**Screening crystals of space group Cm for a wanted formation energy**

Out of 15 crystals of space group Cm, which one has a formation energy of -1.0373 eV/atom, to within 0.1000 eV/atom? I calculated the candidates one by one with PBEsol in Quantum ESPRESSO 7.5. For each candidate we already have the mean nearest-neighbour distance from earlier calculations:

```
candidate    mean nearest-neighbour distance (Å)
AlGaPN                                      2.05
ZnCdTeSe                                    2.55
VW2MoO10                                    1.88
Si5Ge3Sn4                                   2.47
YAl2Ga4InN8                                 1.94
Sc3Ga2InN6                                  2.16
Al3B5N8                                     1.64
TiSiN2O                                     1.72
SiGe                                        2.38
Y2HfSiO7                                    1.85
Zr3HfTiN5                                   2.21
CdHg3Te4                                    2.82
Al3InSbAs3                                  2.50
TaWSi3Ge                                    2.63
Sc2SiGeO7                                   1.75
```

In crystals of space group Cm, the mean nearest-neighbour distance and formation energy have tended to move together in earlier results: a larger mean nearest-neighbour distance mostly means a higher formation energy. That guides the search.

The first candidate, Sc2SiGeO7, gives -2.9408 eV/atom. That falls short, so the next candidate is SiGe, with a larger mean nearest-neighbour distance of 2.38 Å. Its result is 0.0115 eV/atom. Fitting a straight line to the last two results suggests a mean nearest-neighbour distance of about 2.16 Å. Among the remaining candidates, Sc3Ga2InN6 (2.16 Å) is nearest, and it gives -1.0168 eV/atom. So this is the one, and the search ends after three runs.